## Finding the pressure that gives AlGa2InSb4 (Cm) a chosen lattice parameter b

For AlGa2InSb4 (Cm), the question is which pressure gives a lattice parameter b of 4.35 Å within 0.01 Å. It is answered with PET-OMat-S calculations, run in UPET. For this question the available settings are 0, 1.5, 3, 4.5 and 6 GPa. No other values can be computed.

At 0 GPa, the first run yields 4.48 Å. It is known that pressure usually shortens the lattice parameters. As the value obtained so far is too high, the search moves to 1.5 GPa, and the result there is 4.43 Å. A straight line through the last two runs reaches the target at about 3.9 GPa. The nearest available setting is 4.5 GPa, which gives 4.35 Å. This is within the tolerance of the target, so the search ends after three runs.